# Screening crystals of space group P-4m2 by cohesive energy

I looked for one of 8 crystals of space group P-4m2 with a cohesive energy of 2.78 eV/atom within 0.05 eV/atom, calculating the candidates one by one with Hartree-Fock in VASP. Bear in mind that the structures were relaxed with a different method, r2SCAN, before these runs.

The mean atomic mass of every candidate is already known and is listed below.

```
candidate  mean atomic mass (u)
InAlN2                       42
HgZnTe2                     130
ZnCdO2                       52
In2AsP                       84
GaAgSe2                      84
MgZnO2                       30
AlAgSe2                      73
CaZnO2                       34
```

For crystals of space group P-4m2, previous results suggest that where the mean atomic mass is higher, the cohesive energy is mostly lower. I let that guide the search.

The first candidate was HgZnTe2, with a cohesive energy of 0.94 eV/atom. Too low, so I moved to a crystal with a lower mean atomic mass, namely CaZnO2 (34 u), which gave 2.78 eV/atom. This crystal fits the target, so no further candidates needed checking.